Problem: find the pressure for which the band gap of CaHfAl2O6 (R32) equals 6.77 eV within a tolerance of 0.01 eV. Calculations use GLLB-SC in GPAW. Before the calculations, each structure was relaxed using PBEsol. Consider only 0, 3, 6, 9 and 12 GPa, since runs at any other setting are not possible here.

At 12 GPa, the calculation yields 6.81 eV.

At the outermost setting the value is too high. The remaining candidates all lie on one side, and the next is 9 GPa. This run gives 6.77 eV. The value 6.77 eV at 9 GPa satisfies the condition. The search ends after two runs.